# GeS (rock salt): setting the volume per atom by changing the share of S replaced by Te

This search looks for the share of S replaced by Te at which the volume per atom of GeS (rock salt) comes to 22.5 Å³, within 0.4 Å³. Each run uses RPBE in GPAW 26.7.0. Only the values 0, 25, 50, 75 and 100 % can be sampled in the calculations.

The starting point is 100 %. It gives 27.7 Å³. Run one used the outermost setting, and the value came out too high. The remaining settings are all on one side. The search moved to 75 %. This run gave 26.2 Å³. A straight line through the last two runs reaches the target at about 13 %. The nearest available setting is 25 %, which gives 22.7 Å³. This is within the tolerance of the target. The search ends here.